Search over strain along [1-100] under uniaxial stress for the target volume per atom of CaSi2 (R-3m)

The question is which strain along [1-100] under uniaxial stress gives CaSi2 (R-3m) a volume per atom of 22.02 Å³, within 0.03 Å³. It was answered by calculations with PBEsol in the unnamed code. Calculations are available only at the following settings: -2.4, -1.2, 0, +1.2 and +2.4 %.

The search begins at 0 %, which gives 21.88 Å³. The value so far is too low. Since stretching a crystal usually gives it more volume, the next setting to try is +2.4 %, which gives 22.17 Å³. From the last two runs, a linear estimate places the target at about +1.2 %. At +1.2 %, the closest available setting, the result is 22.02 Å³. This is within the tolerance of the target, so the search stops here after three runs.